At which strain along [110] under uniaxial stress does the minimum direct gap of SiO2 (rutile) come to 5.51 eV, within 0.02 eV? We answer this with LDA calculations in VASP 6.6.1. Calculations can be run at -2, -1, 0, +1 and +2 % and at no other settings.

Starting at +1 % gives 5.57 eV. The value is too high. With one run the direction is unknown, so we try +2 %, which gives 5.47 eV. No setting meets the target. +1 % and +2 % are neighbours and bracket 5.51 eV, yet both miss the tolerance. Closest: +2 %, at 5.47 eV. Linear interpolation places the target near +1.6 %.